### The biaxial strain in the (0001) plane required for a set in-plane stress in Al2PN (R3m)

Exercise: at which biaxial strain in the (0001) plane does the in-plane stress of Al2PN (R3m) reach 1.9 GPa, within 0.3 GPa? We answer this with optB86b-vdW calculations in VASP. Consider only -1.5, -0.75, +0.75 and +1.5 %, since runs at any other setting are not possible here.

At -0.75 %, the calculation yields -1.7 GPa.

The value so far is too low. Since more stretching needs more tensile stress, the next setting is +0.75 %. It gives 1.7 GPa.

The tolerance is satisfied, and the search is complete.